### Selecting a crystal from crystals that contain tin by its minimum optical phonon frequency

Which of 9 crystals that contain tin has a minimum optical phonon frequency of 21 cm⁻¹, within 3 cm⁻¹? We calculate the minimum optical phonon frequency one candidate at a time with GFN1-xTB in tblite. Earlier calculations provide the bulk modulus for every candidate, as summarised below.

| candidate | bulk modulus (GPa) |
|---|---|
| Si3Sn (Fmm2) | 75.98 |
| Si5Ge8Sn3 (Cm) | 72.81 |
| Si5Ge3Sn2 (Cm) | 77.99 |
| GeSn (wurtzite) | 64.98 |
| Si3Ge2SnC2 (Cm) | 112.22 |
| Si3Sn5 (R3m) | 62.26 |
| Si5SnN8 (R-3m) | 230.03 |
| Si4SnC5 (P3m1) | 199.37 |
| Ge4Sn3Pb (Amm2) | 63.32 |

The choice of candidates was guided by earlier results for crystals that contain tin, in which a higher bulk modulus mostly came with a higher minimum optical phonon frequency. The search starts with Si5Ge8Sn3, for which the minimum optical phonon frequency is 33 cm⁻¹. This is too high, so a crystal with a lower bulk modulus comes next: Ge4Sn3Pb, whose bulk modulus is 63.32 GPa. It gives 23 cm⁻¹. Its value matches the target of 21 cm⁻¹ within the tolerance, so this crystal is the one the search was looking for.